Among 11 crystals that contain selenium, which one has an effective hole mass equal to 0.12 mₑ, to within 0.03 mₑ? We answer this by calculating the effective hole mass of candidates in turn, using PBE in GPAW 26.7.0 with local orbitals. All geometries were taken from earlier relaxations with PBEsol. The table below gives the band gap of each candidate, taken from earlier calculations.

```
candidate           band gap (eV)
In4SeS3 (Pm)                  0.7
GaCuSeS (Cc)                  0.5
Mg3Zn2CdSe6 (P3m1)            1.3
TiSnSe4O12 (P-1)              2.6
TaCu3SeS3 (R3m)               1.8
MgZnHg2Se4 (C2)               0.3
MgZnHg2Se4 (I-42m)            0.4
Zn4TeSe3 (Cm)                 1.0
Al4SeS3 (Pm)                  1.9
ZnGa2Se4 (I-4)                1.6
FeSeS (Pmn2_1)                0.6
```

Previous results for crystals that contain selenium suggest that a larger band gap generally accompanies a larger effective hole mass. The choice of candidate is guided by this.

1. The first candidate is TaCu3SeS3, whose effective hole mass comes out at 0.72 mₑ.
2. Too high, so a smaller band gap is wanted. We take Mg3Zn2CdSe6 (1.3 eV), which yields 0.44 mₑ.
3. A straight line through the last two results puts the target at a band gap of about 0.7 eV. Of the candidates left, In4SeS3 (0.7 eV) comes nearest, and it gives 0.32 mₑ.
4. To bring the value down, we move to GaCuSeS, whose band gap of 0.5 eV is smaller. Its result is 0.25 mₑ.
5. That is too high, so we turn to a crystal with a smaller band gap: MgZnHg2Se4 (C2), whose band gap is 0.3 eV. It gives 0.12 mₑ.

That matches the target of 0.12 mₑ, so this crystal is the one sought.